The question is at which strain along [111] under uniaxial stress the minimum direct gap of Y2Ge2O7 (Fd-3m) reaches 4.15 eV, within 0.01 eV. I answer it with r2SCAN calculations in VASP 6.6.1. I can run the calculations only at the following settings: -1.2, 0, +1.2 and +2.4 %.

The first run, at -1.2 %, gives 4.29 eV. +1.2 % is my second choice: the first run sat at one end of the available settings and returned a value that was too high, so the remaining options all lie on one side. The run with +1.2 % gives 4.15 eV. With this the target is met, and I close the search after two runs.